A band gap of 1.464 eV, within 0.200 eV, is the target for a search among 11 crystals of space group Cmc2_1. Each candidate is calculated in turn with LDA in GPAW 26.7.0.

Listed below is the volume per atom of every candidate, as known from earlier calculations.

```
candidate   volume per atom (Å³)
Si2N2O                    11.841
TiNbMn2Fe2                11.906
Li2SiO3                    9.626
Li2GeO3                   10.396
AlB2P3                    13.828
Ga3As2N                   17.892
Al3As2N                   17.213
Al2GaAs3                  22.355
Ge2N2O                    13.638
K2Se3                     27.021
WP2                       14.272
```

Earlier results for crystals of space group Cmc2_1 show that those with a larger volume per atom mostly have a smaller band gap. For crystals of space group Cmc2_1, this is used to guide the choice. A value of 0.734 eV is calculated for the first candidate, Ga3As2N. As the last value lies below the target, Al3As2N, with a smaller volume per atom of 17.213 Å³, follows. It yields 1.471 eV. This is the crystal that was looked for. The search is concluded after two runs.